**Locating a target maximum atomic spin moment among crystals of three elements**

This search covers 13 crystals of three elements, and the aim is a maximum atomic spin moment of 6.6 μB within 0.2 μB. Candidates are calculated one by one with PBE+U in VASP.

Each candidate's volume per atom, known from earlier calculations, appears in the following table.

| candidate | structure | volume per atom (Å³) |
|---|---|---|
| NiI3O9 | P3 | 15.1 |
| In2NiF8 | P2_1/c | 13.7 |
| Gd2CdPd2 | P4/mbm | 23.1 |
| Eu2PdSi3 | P6/mmm | 22.5 |
| Fe11CuO17 | Cm | 13.2 |
| GdPd4As6 | C2/c | 20.0 |
| Eu4CoSn | F-43m | 31.8 |
| Li2CrF6 | P4_2/mnm | 10.9 |
| BeFe5O8 | F-43m | 10.2 |
| Fe6NiO8 | P-1 | 10.6 |
| VMnO4 | Imma | 11.1 |
| NbMnF7 | P2_1/m | 13.9 |
| Ni5AgF12 | Cmmm | 12.1 |

For crystals of three elements, earlier results point to a link: a larger volume per atom usually comes with a larger maximum atomic spin moment. The search uses this as a guide.

Starting with Eu4CoSn, the calculation gives 6.9 μB.

Too high. Next comes Gd2CdPd2, whose volume per atom is smaller, at 23.1 Å³, and its result is 7.0 μB.

With Gd2CdPd2, the result moves away from the target, so the volume per atom cannot be all that matters. The search proceeds. Since the result is above the target, the next candidate has a smaller volume per atom. The choice is Eu2PdSi3 (22.5 Å³), which gives 6.7 μB.

That value lies close enough to 6.6 μB, and this crystal ends the search after three runs.